We want to find the biaxial strain in the (0001) plane at which WMoTe2S2 (P-6m2) has a volume per atom of 21.6 Å³, allowing 0.1 Å³ either way. Each run is a calculation with PBE+D3(BJ) in GPAW 26.7.0. Runs are available at 0, +1.5, +3 and +4.5 % and at no other settings.

A first calculation at +1.5 % yields 20.8 Å³.

The result is too low, and stretching a crystal usually gives it more volume. Following that, we choose +3 % for the next run and obtain 21.3 Å³.

From a linear estimate through the last two runs we get about +3.9 %, so we run at the nearest available setting, +4.5 %. It gives 21.8 Å³.

This search does not succeed. The neighbouring settings +3 % and +4.5 % give results on either side of the target of 21.6 Å³, but both are outside the tolerance. The closer result belongs to +4.5 %, at 21.8 Å³. Joining the two results with a straight line, we would expect the target at about +3.9 %.

The runs described so far are summarised below, in the order in which they were done.

| strain (%) | volume per atom (Å³) |
|---|---|
| 1.5 | 20.8 |
| 3 | 21.3 |
| 4.5 | 21.8 |